### Locating the share of Co replaced by Ni that gives Ti2CoW (P4/mmm) a chosen bulk modulus

Calculations with PET-OMat-S, run in UPET, are used to find the share of Co replaced by Ni at which Ti2CoW (P4/mmm) has a bulk modulus of 163.96 GPa to within 0.60 GPa. The choice of setting is confined to 0, 33.3, 66.7 and 100 %.

A first run at 66.7 % yields 167.19 GPa. As the value is too high and the direction is not yet known, the next run is at 0 %. It yields 175.31 GPa. Drawing a straight line through the last two results gives about 93 %, so the next run is at 100 %, the nearest setting. It gives 163.82 GPa. This is within the tolerance, so the search ends.